The aim is to find the biaxial strain in the (11-20) plane at which Co6WMo (P-6m2) attains a density of 11.28 g/cm³ (tolerance 0.02 g/cm³). Calculations with PBE in VASP are used to answer this. Only the settings -0.8, 0, +0.8 and +1.6 % are accessible to the calculations.

At −0.8 %, the initial calculation yields 11.53 g/cm³. At this stage the result is too high. It is known that stretching a crystal usually lowers its density. The search therefore moves to 0 %, where the value is 11.41 g/cm³. A straight line through the last two runs reaches the target at about +0.87 %. The nearest available setting, +0.8 %, gives 11.29 g/cm³. This lies within the tolerance, and the search ends here.

All runs are summarised in the following table in chronological order.

```
strain (%)  density (g/cm³)
−0.8                  11.53
0                     11.41
0.8                   11.29
```